At which shear strain between [001] and [110] does the band gap of C (diamond) reach 4.327 eV, within 0.006 eV? This question is answered by calculations with r2SCAN in the unnamed code. The setup permits calculations at 0, +1.12, +2.25 and +3.38 %, and no other values can be chosen.

The first run, at 0 %, gives 4.361 eV.

An initial value above the target, obtained at the limit of the range, left settings on only one side to try. Next was +1.12 %: 4.344 eV.

A linear estimate from the last two runs places the target near +2.2 %. We therefore run at +2.25 %, the closest setting available, and obtain 4.313 eV.

The settings +1.12 % and +2.25 % are neighbours, and the target of 4.327 eV lies between their results, but neither result is within the tolerance. The closer of the two is +2.25 %, with 4.313 eV. A straight line between the two results reaches the target at about +1.7 %.